# Worked exercise: screening crystals that contain strontium for a given effective electron mass

Out of 12 crystals that contain strontium, the aim was to find one with an effective electron mass of 0.420 mₑ, allowing 0.020 mₑ. Candidates were calculated one after another with PBE in FLEUR. All crystal structures had been relaxed beforehand with PBEsol.

From earlier calculations, the minimum direct gap was available for all candidates, as shown here.

```json
[
  {"candidate": "BaSrF4", "structure": "P4/mmm", "minimum direct gap (eV)": 6.819},
  {"candidate": "SrZn2P2", "structure": "P-3m1", "minimum direct gap (eV)": 0.965},
  {"candidate": "SrTiO3", "structure": "cubic perovskite", "minimum direct gap (eV)": 2.235},
  {"candidate": "SrGa2As2", "structure": "P2_1/c", "minimum direct gap (eV)": 1.254},
  {"candidate": "Sr3PCl3", "structure": "Pm-3m", "minimum direct gap (eV)": 1.577},
  {"candidate": "SrPbF4", "structure": "R-3m", "minimum direct gap (eV)": 5.013},
  {"candidate": "SrSn2PbO6", "structure": "P4/mmm", "minimum direct gap (eV)": 2.369},
  {"candidate": "SrIn2P2", "structure": "P6_3/mmc", "minimum direct gap (eV)": 0.393},
  {"candidate": "CsSr2AsCl2", "structure": "P-6m2", "minimum direct gap (eV)": 0.561},
  {"candidate": "BaSrH4", "structure": "P4/mmm", "minimum direct gap (eV)": 1.101},
  {"candidate": "KSrIn3P4", "structure": "P-43m", "minimum direct gap (eV)": 0.444},
  {"candidate": "Sr3ZrTi2O9", "structure": "P-3m1", "minimum direct gap (eV)": 2.468}
]
```

Among crystals that contain strontium, earlier results showed that the effective electron mass was mostly larger where the minimum direct gap was larger. The search followed this trend. The search started with SrGa2As2. Its effective electron mass was 0.321 mₑ. The value lay below the target, so the search moved to a larger minimum direct gap. For SrTiO3, with 2.235 eV, the calculation gave 0.544 mₑ. The linear estimate from the last two runs was a minimum direct gap of about 1.690 eV. Among the crystals left, Sr3PCl3, at 1.577 eV, was nearest, and its calculation gave 0.429 mₑ. The result was within the tolerance of the target, which identified this crystal as the one sought.